Search over strain along [001] under uniaxial stress for a chosen transverse strain of CdCuAg (Imma)

Goal: a transverse strain of -0.6 % for CdCuAg (Imma), within 0.1 %, by adjusting the strain along [001] under uniaxial stress. All runs use PBEsol in VASP 6.6.1. Calculations can be run at -1.5, -0.75, +0.75 and +1.5 %, but not at values in between or beyond these.

My first run is at -1.5 % and gives 0.7 %. The value so far is too high. Since a crystal that is stretched in one direction usually shrinks across it, I moved to -0.75 %, which gave 0.3 %. The straight line through the last two results crosses the target at about +0.94 %. At the nearest setting, +0.75 %, I get -0.3 %. Drawing a straight line through the last two points, I expect the target at about +1.50 %. The run at +1.5 %, the nearest setting, gives -0.6 %. With that, the target is met and no further runs are needed.